Target: an effective electron mass of 0.878 mₑ within 0.070 mₑ, among 10 crystals that contain niobium. Each candidate is calculated in turn with LDA in VASP. Earlier calculations give the following values of band gap for the candidates:

```
candidate,band gap (eV)
LuScNb2O8 (I-4m2),3.54
Nb3Ga3N8 (P-6),0.47
KSrZrNbO6 (F-43m),2.26
Sr2LaNbO6 (Amm2),1.80
NbVIn2O8 (P2),2.11
Li2TaNbO6 (C2),3.63
NaNbBi2O6 (P4mm),0.96
Nb2O5 (C2/m),1.89
TaNbH2O6 (R-3),2.09
YNbSiGeO8 (I-4m2),3.01
```

For crystals that contain niobium, earlier results link a larger band gap mostly to a larger effective electron mass. The search uses this to choose candidates.

LuScNb2O8 comes first and gives 0.994 mₑ.

Too high. Next is YNbSiGeO8, whose band gap is smaller at 3.01 eV, giving 2.286 mₑ.

Contrary to the rule of thumb, the value for YNbSiGeO8 departs from the target. Other factors than band gap matter, and the search goes on. To bring the value down, Nb3Ga3N8 with a smaller band gap (0.47 eV) is calculated next: 0.866 mₑ.

This crystal meets the target 0.878 mₑ within the tolerance and ends the search after three runs.